Calculations with PET-OMAD-S in UPET 0.3.1 are used to identify which of 11 crystals that contain indium reaches a formation energy of −0.24 eV/atom, within 0.02 eV/atom, by taking the candidates one at a time. The table below lists, for each candidate, the volume per atom obtained in earlier calculations.

| candidate | structure | volume per atom (Å³) |
|---|---|---|
| Al7InSb2As2P4 | Cm | 23.636 |
| Ga3In4As2P5 | R3m | 23.897 |
| Al3Ga2In3N8 | Cm | 12.507 |
| InAlN2 | I-42d | 12.737 |
| Al3In2Sb2P3 | Cm | 25.590 |
| Zr2Al3In3 | P-4m2 | 19.299 |
| Al3In2As2P3 | R3m | 23.346 |
| In3AgSb2Se2 | P-4m2 | 30.818 |
| ScInHgC2 | P-4m2 | 17.429 |
| GaInSbP | R3m | 26.894 |
| Al2InP2N | I-4m2 | 17.727 |

Among crystals that contain indium, a larger volume per atom has mostly gone together with a higher formation energy in earlier results, and the search uses this to decide which candidate to try.

Our first calculation is for InAlN2, and it returns a formation energy of −0.73 eV/atom.

Because the last value is too low, the next candidate should have a larger volume per atom. Zr2Al3In3, at 19.299 Å³, is chosen and yields −0.33 eV/atom.

Being below the target, the result points toward a larger volume per atom, so we calculate Al3In2As2P3 (23.346 Å³) and find −0.36 eV/atom.

The calculation for Al3In2As2P3 goes against the rule of thumb, since the result moved away from the target. Other factors besides the volume per atom matter, but we continue the search. Since the value lies below the target, we turn to a crystal with a larger volume per atom, namely Al3In2Sb2P3 with 25.590 Å³, and obtain −0.24 eV/atom.

This crystal is therefore the one the search was looking for.